Locating the strain along [001] under uniaxial stress that yields a desired maximum zone-centre phonon frequency without LO shift for SnO2 (rutile)

For SnO2 (rutile), we vary the strain along [001] under uniaxial stress until the maximum zone-centre phonon frequency without LO shift matches 740.60 cm⁻¹ to within 0.70 cm⁻¹, calculated with LDA in SIESTA 5.4.2. Calculations are available only at -3, -1.5, 0, +1.5 and +3 %.

The first run, at 0 %, gives 745.94 cm⁻¹. With the result above the target and only one point available, a run at +3 % tests the direction. It returns 740.15 cm⁻¹. No further adjustment is required, as this result meets the tolerance. An interpolation between runs gives about +2.77 % for exactly 740.60 cm⁻¹.